At what share of S replaced by Se is the mean nearest-neighbour distance of CuInS2 (P-4m2) equal to 2.357 Å, within 0.002 Å? We answer with r2SCAN runs in VASP. The available settings are limited to 0, 12.5, 62.5, 87.5 and 100 %.

We begin at 12.5 % and obtain 2.361 Å.

One run above the target fixes no direction, so a second is made at 0 %, giving 2.357 Å.

Close enough to 2.357 Å, within the tolerance. Done.